Using LDA in CP2K 2026.2, I searched for the biaxial strain in the (001) plane at which MoO3 (P2_1/c) has a band gap of 1.285 eV, to within 0.010 eV. I used structures relaxed with PBEsol as input for these calculations. The available runs cover -1, -0.5, 0, +0.5 and +1 % and nothing in between.

I start at 0 % and get 1.252 eV. The result lies below the target. I do not yet know which way to go, so I try −0.5 %, which gives 1.315 eV. The search ends without a match. The target, 1.285 eV, falls between the results for the neighbouring settings −0.5 % and 0 %, and neither of them is close enough. I list −0.5 % as the nearest, with 1.315 eV. Interpolating linearly between the two, I would expect the target at about −0.26 %.